**Finding a crystal with a wanted Young's modulus among crystals with the fluorite structure**

Using PBE in VASP, we will calculate the Young's modulus of 13 crystals with the fluorite structure one by one until we find one at 128.27 GPa, allowing a deviation of 6.00 GPa. Here is the formation energy of every candidate, taken from earlier calculations:

| candidate | formation energy (eV/atom) |
|---|---|
| HfO2 | -3.48 |
| NiAs2 | -0.13 |
| SnO2 | -1.40 |
| PbF2 | -2.39 |
| LuH2 | -0.65 |
| SrCl2 | -2.52 |
| CeO2 | -3.47 |
| SrF2 | -3.94 |
| TiAl2 | 0.24 |
| BaCl2 | -2.62 |
| NiSi2 | -0.35 |
| NiPt2 | 0.21 |
| NiCu2 | 0.43 |

Earlier results for crystals with the fluorite structure show that those with a higher formation energy mostly have a lower Young's modulus. We can use this to guide the choice.

Starting with SnO2, the calculation yields 151.39 GPa. That is too high, so next is a crystal with a higher formation energy: LuH2, at -0.65 eV/atom. It gives 154.41 GPa. The result for LuH2 moved away from the target, against the rule of thumb. So formation energy is not all that counts, and the search continues. Because the result is too high, we choose NiAs2, whose formation energy of -0.13 eV/atom is higher. Its result is 79.84 GPa. A straight line through the last two results puts the target at a formation energy of about -0.47 eV/atom. Among the crystals left, NiSi2 comes nearest (-0.35 eV/atom), and it gives 127.97 GPa. This is the crystal we were looking for, so the search is finished.